Aim: find the pressure at which MgSiN2 (I-42d) has a mean nearest-neighbour distance of 1.835 Å, within 0.001 Å. Method: PBE, run in Quantum ESPRESSO. The choice is restricted to 0, 2.5, 5 and 7.5 GPa.

A first run is made at 0 GPa. It gives 1.850 Å. 2.5 GPa is tried next because the value so far is too high and pressure usually brings the atoms closer together. The result is 1.843 Å. A straight line through the two latest points meets the target at roughly 5.4 GPa. Next is 5 GPa, the nearest available, giving 1.835 Å. That is within the tolerance, so the search ends here.

For reference, the runs above in the order they were made.

```
pressure (GPa)  mean nearest-neighbour distance (Å)
0                                             1.850
2.5                                           1.843
5                                             1.835
```